The target is a transverse speed of sound of 2.06 km/s, within 0.04 km/s, among 8 crystals of space group I2_12_12_1. Each candidate's transverse speed of sound is calculated in turn with PET-MAD-S 1.6 in UPET.

For each candidate, the volume per atom is known from previous calculations:

| candidate | volume per atom (Å³) |
|---|---|
| CdSnAsP | 26.885 |
| BeGeAsP | 18.712 |
| AlCuBrN | 16.322 |
| MgSnAsP | 26.460 |
| ZnSiSbAs | 24.435 |
| CdPbAsP | 28.360 |
| ZnSnSbAs | 28.252 |
| HgSiSbAs | 27.181 |

In earlier results for crystals of space group I2_12_12_1, the transverse speed of sound was mostly lower where the volume per atom was larger. I took this as the guide for the search.

The first candidate is ZnSiSbAs, with a transverse speed of sound of 2.73 km/s.

That is too high, so the next candidate has a larger volume per atom: CdPbAsP, at 28.360 Å³. It gives 1.84 km/s.

A straight line through the last two results puts the target at a volume per atom of about 27.390 Å³. Of those left, HgSiSbAs comes nearest (27.181 Å³), and it gives 2.05 km/s.

This is the crystal in question. The search is finished after three runs.